A search was made among 15 crystals that contain nitrogen for a band gap of 2.476 eV, within 0.200 eV, with each candidate calculated in turn using mBJ in VASP. Structural relaxation had been carried out separately, with PBEsol, prior to these calculations. For all candidates, the mean atomic mass was available beforehand. The values are listed below.

| candidate | mean atomic mass (u) |
|---|---|
| Sc2InN3 (I-4m2) | 41.13 |
| Sc2AlIn2N5 (Imm2) | 41.66 |
| Al2GaInN4 (I-4) | 36.82 |
| ScInN2 (P2/m) | 46.95 |
| CsCNO (Pnma) | 43.73 |
| CdGeN2 (R-3m) | 53.26 |
| GaIn5N6 (Cm) | 60.66 |
| ScAl2BN4 (Pm) | 20.72 |
| HfGe5N8 (R-3m) | 46.69 |
| Al4GaInN6 (Cm) | 31.38 |
| CsCSN (Pnma) | 47.75 |
| AlGa4N5 (I-4) | 37.59 |
| AlNO4 (P3_221) | 17.50 |
| AlBN2 (Pmn2_1) | 16.45 |
| ScAlIn2N4 (P2/m) | 44.70 |

For crystals that contain nitrogen, previous results indicated that the mean atomic mass and the band gap mostly moved in opposite directions, those with a higher mean atomic mass having a smaller band gap. This informed the selection.

The first calculation, for AlBN2, yielded 5.596 eV. Being too high, the result led to the choice of Al2GaInN4, a crystal with a higher mean atomic mass of 36.82 u, which yielded 3.119 eV. By a linear estimate from the two latest results, the target corresponds to a mean atomic mass of about 42.11 u. The closest remaining candidate, Sc2AlIn2N5 at 41.66 u, yielded 2.344 eV. This result identified the crystal that had been sought, after three runs.